## The transverse speed of sound of crystals that contain magnesium and the search for a target value

Sought: a crystal among 11 crystals that contain magnesium with a transverse speed of sound of 3.23 km/s, to within 0.07 km/s. Calculations use MACE-MPA-0 in MACE, one candidate after another. Earlier calculations supply the volume per atom for all candidates, which are listed here.

```
candidate,structure,volume per atom (Å³)
Mg2Cd2SeS3,Amm2,25.65
Mg2AlCuS4,I-42m,20.93
Mg2CuHg3O6,C2/m,13.80
SrCaMg2O8,P-1,12.01
MgTiGeSnO6,R3,12.11
Mg3ZnCd2O6,Pm,13.73
MgAl4PbO8,F-43m,11.02
LiMg6InO8,P4/mmm,10.12
Ca5MgSe6,Cm,34.56
MgCd4Te5,Imm2,36.39
KMg9Co2,P6/mmm,23.84
```

Within crystals that contain magnesium, volume per atom and transverse speed of sound mostly move in opposite directions in earlier results, with a larger volume per atom giving a lower transverse speed of sound. This guides which candidate comes next.

The first candidate is Mg2Cd2SeS3, and its transverse speed of sound comes out as 2.06 km/s. The value falls short, so the next candidate has a smaller volume per atom: Mg3ZnCd2O6 (13.73 Å³), giving 2.68 km/s. That lies below the target. Choosing a smaller volume per atom leads to LiMg6InO8, at 10.12 Å³, which gives 4.92 km/s. A linear estimate puts the target near a volume per atom of 12.84 Å³, so MgTiGeSnO6, the nearest remaining at 12.11 Å³, comes next. The result is 3.20 km/s. Its result matches the target of 3.23 km/s within the tolerance, and the search stops after four runs.